## Finding the strain along [0001] under uniaxial stress that brings CaAgP (P-62m) to a chosen volume per atom

We look for the strain along [0001] under uniaxial stress that brings the volume per atom of CaAgP (P-62m) to 20.315 Å³, within 0.007 Å³, using PBE calculations in VASP. We can compute the crystal only at 0, +0.5, +1 and +1.5 %.

The search opens at 0 % with a result of 20.172 Å³. The current value is too low. It is known that stretching a crystal usually gives it more volume, so the search shifts to +0.5 % and finds 20.219 Å³. A straight line through the last two runs reaches the target at about +1.52 %. The nearest available setting is +1.5 %, and it gives 20.316 Å³. That meets the target of 20.315 Å³ within the tolerance, so no further runs are needed.